The question here is at which strain along [001] under uniaxial stress the band gap of GaAlN2 (P-4m2) reaches 4.173 eV, within 0.006 eV. We answer it with HSE06 calculations in PySCF. The crystal structures had been relaxed beforehand with PBEsol. The available settings are limited to -3, -2, -1 and 0 %.

At 0 %, the first calculation yields 4.130 eV. The first run already used a setting at one end of the range, and its result came out too low. That leaves only the settings on one side, so the next run uses -1 %, which gives 4.173 eV. That is within the tolerance, so the search ends here.